**Finding the biaxial strain in the (100) plane at which TaInO4 (Cmmm) reaches a target in-plane stress**

At which biaxial strain in the (100) plane does the in-plane stress of TaInO4 (Cmmm) reach -8.979 GPa, within 0.800 GPa? Calculations with PBE in VASP 6.6.1 answer this. Runs can only be done at -2, -1, +1 and +2 %. Nothing in between is available.

At +1 %, the first calculation yields 3.771 GPa. So far the result is too high. It is known that more stretching needs more tensile stress. This points to -1 % as the next setting, and it gives -4.210 GPa.

The linear estimate from the last two runs puts the target near -2.2 %. We run at -2 %, the closest setting, and obtain -8.898 GPa. The target of -8.979 GPa is met within the tolerance, and the search finishes after three runs.

Below, the runs discussed above are listed in the sequence in which they were performed.

```
strain (%)  in-plane stress (GPa)
1                           3.771
-1                         -4.210
-2                         -8.898
```